A value of the biaxial strain in the plane normal to [111] is looked for at which the energy above the undeformed crystal of InSb (zinc blende) lies within 0.6 meV/atom of 3.2 meV/atom. The calculations are done in the unnamed plane-wave code with r2SCAN. It should be kept in mind that runs are possible at -2.5, -2.08, -1.67, -1.25 and -0.42 % and at no other settings.

A value of 5.9 meV/atom is found in the first run, which is made at -1.67 %.

The result obtained so far is too high. This can be corrected by using the fact that the energy rises as the crystal is deformed further. On that basis -1.25 % is chosen, giving 3.3 meV/atom.

The result is close enough to the target, 3.2 meV/atom, and no further runs are needed. In total, two runs were made.